I looked for the biaxial strain in the (111) plane that brings the density of FeSi (P2_13) to 6.38 g/cm³, within 0.01 g/cm³, using PBE in VASP. We can only run at -1, -0.5, 0, +0.5 and +1 %, which means the closest match among those is the best we can report.

The first run, at 0 %, gives 6.34 g/cm³. The value so far is too low. Since stretching a crystal usually lowers its density, the next setting to try is −0.5 %, which gave 6.38 g/cm³. That sits within the tolerance of the target, so no further runs are needed. Total: two runs.